Goal: a minimum direct gap of 2.3 eV, within 0.1 eV. Candidates: 12 sheets that contain tin. Method: PBE+D3(BJ) in VASP, one candidate per run.

Earlier calculations provide the mean nearest-neighbour distance. The table shows it for each candidate.

| candidate | form | mean nearest-neighbour distance (Å) |
|---|---|---|
| TiSnF8 | single layer | 1.89 |
| ZrPtSn2Se8 | single layer | 2.61 |
| Pt3SnSe6S2 | 2 layers | 2.48 |
| TiSn4S10 | single layer | 2.53 |
| BeSnS2 | 3 layers | 2.21 |
| SnPb3O4 | single layer | 2.21 |
| PtSnTeSeS2 | single layer | 2.53 |
| PtSnSe3S | single layer | 2.50 |
| HgSnSe2 | single layer | 2.63 |
| TiSn2S6 | single layer | 2.50 |
| Pt3SnS8 | 2 layers | 2.41 |
| GeSnS4 | 2 layers | 2.46 |

Earlier results for sheets that contain tin help here. In these, the minimum direct gap is mostly smaller when the mean nearest-neighbour distance is larger. We begin with ZrPtSn2Se8 and get 0.3 eV. The value is too low. A smaller mean nearest-neighbour distance should help, so we try BeSnS2 (2.21 Å). It gives 2.3 eV. This crystal matches the target. The search ends.